**Locating the biaxial strain in the (110) plane at which ZrTi3O8 (P-4m2) attains a prescribed band gap**

For ZrTi3O8 (P-4m2), the aim is to find the biaxial strain in the (110) plane at which the band gap comes to 3.655 eV within 0.008 eV. Calculations with G0W0@PBEsol, carried out in VASP, settle the matter. All structures had first been relaxed with r2SCAN, and the present calculations were carried out on these relaxed structures. Runs are possible at no settings other than -3.6, -2.4, -1.2 and 0 %, so the question can be answered only to within the spacing of this set.

At -3.6 %, the starting point, the result is 3.531 eV.

The search began at an end of the available settings, where the result proved too low. With every remaining option on the opposite side, the natural next step was -1.2 %, and it produced 3.651 eV.

This meets the target 3.655 eV within the tolerance, which concludes the search after two runs.